The aim is to identify which of 11 crystals of space group Pm-3m has a Debye temperature of 557.3 K within 20.0 K. Candidates are calculated one after another with PET-MAD-S 1.6 in UPET 0.3.1. Earlier calculations provide the volume per atom for each candidate. These values are collected below.

| candidate | volume per atom (Å³) |
|---|---|
| Y3CdN | 22.22 |
| Sc3PbC | 18.81 |
| La3AlP | 34.10 |
| ScIn3N4 | 12.27 |
| La4Mg3InAg8 | 23.54 |
| Na4H3F | 12.99 |
| Sn4TeSe3 | 28.79 |
| Ca4SO3 | 16.51 |
| Cu4Br3Cl | 18.39 |
| Sc3InC | 18.71 |
| ThY3N4 | 15.41 |

Candidates are selected using a trend found in earlier results for crystals of space group Pm-3m: those with a larger volume per atom mostly have a lower Debye temperature. The search starts with La3AlP, which gives 244.0 K. This result is below the target, so a crystal with a smaller volume per atom is taken next: Y3CdN, whose volume per atom is 22.22 Å³. It gives 373.3 K. The last result falls short of the target. A candidate with a smaller volume per atom is therefore calculated: ThY3N4 (15.41 Å³), which yields 497.3 K. A smaller volume per atom is sought in the next candidate because the last result lies below the target. This leads to Na4H3F, with 12.99 Å³, which gives 512.9 K. This result is below the target, so a crystal with a smaller volume per atom is taken next: ScIn3N4, whose volume per atom is 12.27 Å³. It gives 553.9 K. With this result inside the tolerance, the crystal is identified as the one sought, after five runs.